Searching films with (001) faces for a target electron affinity

The aim is to find, among 11 films with (001) faces, a crystal whose electron affinity is 4.408 eV within 0.100 eV. We use r2SCAN in VASP 6.6.1 and calculate one candidate at a time. We took the structures as relaxed with PBE and did not relax them again. Here are the band gaps of the candidates, from calculations done before.

| candidate | crystal structure | film | band gap (eV) |
|---|---|---|---|
| HfTiO4(001) | P2/c | 10.2 Å | 2.608 |
| Al4GeO8(001) | C2/m | 22.9 Å | 2.522 |
| TiWO4(001) | P2_1/c | 5.0 Å | 0.568 |
| ZnAs(001) | Pbca | 11.5 Å | 0.862 |
| Ba2PbO4(001) | I4/mmm | 20.1 Å | 1.460 |
| MgO(001) | Pm-3n | 9.4 Å | 1.058 |
| MgHf2O5(001) | Cmcm | 10.5 Å | 4.151 |
| CdSb(001) | Pbca | 4.4 Å | 1.228 |
| PtSb2(001) | Pa-3 | 13.1 Å | 0.146 |
| Ge5S2O8(001) | – | 9 Å, S at the surface | 1.889 |
| Li2HIO(001) | Pnma | 9.9 Å | 4.371 |

In earlier results for films with (001) faces, a larger band gap usually came with a smaller electron affinity. The search makes use of this.

The first candidate is MgO(001), and its electron affinity comes out as 3.412 eV.

We need a higher value, so we choose PtSb2(001) with its smaller band gap of 0.146 eV. It gives 4.650 eV.

A straight line through the last two results puts the target at a band gap of about 0.324 eV. Of the crystals left, TiWO4(001) comes nearest, at 0.568 eV, and gives 4.426 eV.

So this is the crystal that matches the target of 4.408 eV, and the search ends.